### Hf2TiGeO8 (P2): strain along [001] under uniaxial stress required for a given volume per atom

Problem: at which strain along [001] under uniaxial stress does the volume per atom of Hf2TiGeO8 (P2) reach 12.30 Å³, within 0.01 Å³? Calculations with r2SCAN in VASP answer this. Runs can be carried out at -1.5, -0.75, 0, +0.75 and +1.5 % and at no other setting.

The first run, at 0 %, gives 12.37 Å³. The current result is too high. It is known that stretching a crystal usually gives it more volume. The search therefore moves to -0.75 %, which yields 12.34 Å³. A straight line through the last two runs reaches the target at about -1.75 %. The nearest available setting is -1.5 %, which gives 12.30 Å³. With 12.30 Å³ at -1.5 %, the condition is fulfilled after three runs.